**Finding a crystal with a wanted band gap among crystals that contain hydrogen**

We want to find, among 10 crystals that contain hydrogen, one with a band gap of 2.5 eV give or take 0.1 eV. Each candidate is calculated in turn using SIESTA 5.4.2 with PBE+D3.

From earlier calculations, the mean nearest-neighbour distance of every candidate is already known:

| candidate | structure | mean nearest-neighbour distance (Å) |
|---|---|---|
| LuAuH2F2 | R3m | 2.0351 |
| NaHO | Pbcm | 1.4376 |
| AuBiH2F2 | R3m | 2.1522 |
| K2SrH2Br2 | P4/mmm | 2.8571 |
| KNaH2O2 | Pm | 1.4680 |
| Li4PH | I4_1/a | 1.9319 |
| LiH2N | I-4 | 1.3028 |
| KMgH3 | cubic perovskite | 2.1751 |
| RbNaH2O2 | Pm | 1.4966 |
| MgH2O2 | P-3m1 | 1.2059 |

For crystals that contain hydrogen, earlier calculations suggest that as mean nearest-neighbour distance rises, band gap tends to fall. The choice of the next candidate follows this trend.

1. The first candidate is AuBiH2F2, and its band gap comes out at 0.0 eV.
2. We need to go up, so we try LiH2N, whose mean nearest-neighbour distance of 1.3028 Å is smaller. The calculation gives 3.4 eV.
3. A linear estimate from the last two results points to a mean nearest-neighbour distance of roughly 1.5276 Å. We take RbNaH2O2, at 1.4966 Å the nearest one left, and obtain 2.6 eV.

This is the crystal we were looking for, and the search ends here.